The aim is to find the biaxial strain in the (001) plane at which the volume per atom of Ni2Pd3PtSi3 (Amm2) comes to 13.54 Å³, within 0.01 Å³. Calculations with PET-OMat-S in UPET 0.3.1 are used for this. The runs are restricted to the settings -0.75, 0, +0.75 and +1.5 %. Intermediate values cannot be computed.

The initial run at 0 % gives a value of 13.45 Å³.

The value obtained is too low. Physically, stretching a crystal usually gives it more volume. The search accordingly proceeds to +1.5 %, with a result of 13.61 Å³.

A linear estimate through the two latest runs gives about +0.84 %. The run at the nearest setting, +0.75 %, yields 13.53 Å³.

The result lies within the tolerance of the target value, so the search is complete after three runs.